The aim is to find, among 16 crystals that contain niobium, one with a formation energy of -1.846 eV/atom, within 0.100 eV/atom. Candidates are calculated one after the other with PBEsol in VASP 6.6.1. Previous calculations provide the following mean nearest-neighbour distance for the candidates.

| candidate | mean nearest-neighbour distance (Å) |
|---|---|
| NbAlO4 (I-4m2) | 1.929 |
| TaNbO4F2 (P4/mmm) | 1.952 |
| NbInO4 (P-4m2) | 2.019 |
| NbPO5 (Pnma) | 1.636 |
| NbAsO4 (P-4m2) | 2.015 |
| Ta4NbC5 (C2/m) | 2.212 |
| Nb3In (Pm-3n) | 2.707 |
| La2YNbO7 (Ama2) | 2.109 |
| Nb2W2Si3Ge (Pmm2) | 2.563 |
| KLiTaNbO6 (R3) | 1.997 |
| Ta5NbC3N3 (Imm2) | 2.100 |
| NbCo (CsCl type) | 2.642 |
| Ta2Nb2AsP3 (Cm) | 2.525 |
| Nb3CN2 (Amm2) | 2.083 |
| NbAl2 (P6_222) | 2.714 |
| TaNbAs2 (Pmm2) | 2.607 |

Previous results on crystals that contain niobium indicate that the formation energy is mostly higher when the mean nearest-neighbour distance is larger. This trend directs the search. The first candidate is Ta5NbC3N3. Its formation energy comes out as -0.808 eV/atom. The value is too high. The candidate NbAlO4 has a smaller mean nearest-neighbour distance, 1.929 Å, and its result is -2.871 eV/atom. A straight line through the two latest results gives a mean nearest-neighbour distance of about 2.014 Å. NbAsO4 comes nearest with 2.015 Å, and its result is -1.876 eV/atom. With this result inside the tolerance, the crystal is identified and the search is complete after three runs.